This entry determines the pressure at which the lattice parameter a of Pb (fcc) reaches 4.867 Å, within 0.006 Å, using PBEsol calculations in Quantum ESPRESSO 7.5. The data cover the settings 0, 1, 2 and 4 GPa and no others.

At 0 GPa, the starting point, the result is 4.930 Å. Given that pressure usually shortens the lattice parameters, and that the present result is too high, the search continues with 2 GPa. The value there is 4.868 Å. That result meets the target of 4.867 Å within the tolerance, so no further runs are needed.